Find one of 14 crystals that contain tin whose effective electron mass is 1.214 mₑ, within 0.040 mₑ. You compute the candidates one after another using LAK in VASP 6.6.1. You start from structures that were already relaxed with PBEsol. For each candidate we already know the minimum direct gap from previous calculations, as the table shows.

| candidate | structure | minimum direct gap (eV) |
|---|---|---|
| Hf2SiSnO8 | I-4m2 | 4.4 |
| Ti2SnPb3O9 | P4mm | 2.7 |
| Ca2TiSnO6 | P4/mmm | 3.1 |
| Ti4GeSnO12 | C2 | 4.3 |
| Y2SnPbO6 | R-3 | 3.7 |
| HfSnPb2O6 | Amm2 | 3.0 |
| TiSnPb2O6 | P4mm | 2.6 |
| Ge2SnN4 | Pm | 1.8 |
| SnPbO3 | cubic perovskite | 3.7 |
| Sn2Se3S | C2 | 1.9 |
| Ge3SnO8 | Immm | 2.2 |
| BaSnO3 | cubic perovskite | 2.5 |
| ZrSnPb2O6 | Amm2 | 3.0 |
| TiSnPb2O6 | Pmm2 | 3.0 |

For crystals that contain tin, previous calculations show that minimum direct gap and effective electron mass mostly rise together. A larger minimum direct gap thus points to a larger effective electron mass, and we choose accordingly.

The search begins with Ge3SnO8. The calculation yields an effective electron mass of 0.246 mₑ. The result lies below the target. You move to a larger minimum direct gap and pick Ti4GeSnO12 (4.3 eV), which yields 1.387 mₑ. Too high, so you choose Y2SnPbO6, whose minimum direct gap is smaller at 3.7 eV. The calculation gives 1.213 mₑ. The value is close enough to 1.214 mₑ, so this crystal is the answer.